Band gap of ScGe2BiTe5 (P3m1) as a function of biaxial strain in the (0001) plane

This section determines the biaxial strain in the (0001) plane at which the band gap of ScGe2BiTe5 (P3m1) reaches 0.514 eV, within 0.010 eV, using TASK calculations in VASP 6.6.1. The geometries used here come from an earlier relaxation with r2SCAN+rVV10. Runs can be carried out at -3, -2, -1 and 0 %, and at no other setting.

The search begins at 0 %, where the result is 0.761 eV.

The value from the first run, made at the end of the available range, is too high. The search accordingly moves to the settings that remain on one side, beginning with -2 %, which gives 0.691 eV.

Because the previous step fell short, the setting is advanced to -3 %. The result is 0.512 eV.

The target of 0.514 eV is thereby met within the tolerance, and the search ends after three runs.

Interpolation between the runs places a value of exactly 0.514 eV at about -2.99 %.